Calculations with r2SCAN in the unnamed plane-wave code are used to find the biaxial strain in the (001) plane at which the volume per atom of NiPtSi2 (Pmc2_1) comes to 13.350 Å³, to within 0.020 Å³. Calculations are available only at -2.25, -1.5, -0.75 and 0 %.

Initially, a run is made at 0 %. It returns 13.458 Å³. So far the result is too high. It is known that stretching a crystal usually gives it more volume. The search therefore moves to −0.75 %, and the result there is 13.337 Å³. This is within the tolerance of the target, and the search ends here. If interpolated between the runs, a value of exactly 13.350 Å³ is obtained at approximately −0.669 %.